Which of 12 crystals of space group P4/nmm has a maximum zone-centre phonon frequency without LO shift of 285.3 cm⁻¹, within 6.0 cm⁻¹? The maximum zone-centre phonon frequency without LO shift is calculated with SevenNet-0 in SevenNet 0.13.0, one candidate at a time.

Listed below is the mean atomic mass, already available, for each candidate.

| candidate | mean atomic mass (u) |
|---|---|
| BaCdPF | 75 |
| ZrIrP2 | 86 |
| InAuBi | 174 |
| TiMnCo4Si2 | 49 |
| PdIrGe | 124 |
| EuPdPtAs2 | 121 |
| BaCdAsF | 86 |
| BaCdSbF | 98 |
| NiRuGe | 77 |
| CoPdGe | 79 |
| NbSiC | 44 |
| PdRuGe | 93 |

The choice is guided by earlier results for crystals of space group P4/nmm. In these, a higher mean atomic mass mostly accompanies a lower maximum zone-centre phonon frequency without LO shift.

For the first candidate, EuPdPtAs2, the calculated maximum zone-centre phonon frequency without LO shift is 209.4 cm⁻¹. The result falls short of the target. The next candidate should have a lower mean atomic mass, and PdRuGe, at 93 u, is chosen. It yields 255.0 cm⁻¹. A linear estimate places the target at a mean atomic mass of about 74 u. Among those not yet calculated, BaCdPF comes closest with 75 u. It yields 281.0 cm⁻¹. This is the crystal sought. The search ends after three runs.